To find the biaxial strain in the (001) plane at which SrAg2 (Imma) attains a volume per atom of 26.685 Å³, within 0.050 Å³, we performed a series of SevenNet-l3i5 calculations with SevenNet. Since runs are possible only at 0, +1, +2 and +3 %, the answer is restricted to these values.

We began at +2 %, where the calculation yields 27.094 Å³.

It is known that stretching a crystal usually gives it more volume. As the current result was too high, this pointed to 0 % as the next setting, and the run there gave 26.595 Å³.

As the target is bracketed by 0 % and +2 %, we next calculated at +1 %, which lies between them, and found 26.844 Å³.

The search ended without a suitable setting. The results for the neighbouring settings 0 % and +1 % bracket the target of 26.685 Å³, but neither lies within the tolerance. The closer of the two is 0 %, at 26.595 Å³, and linear interpolation between them places the target at about +0.4 %.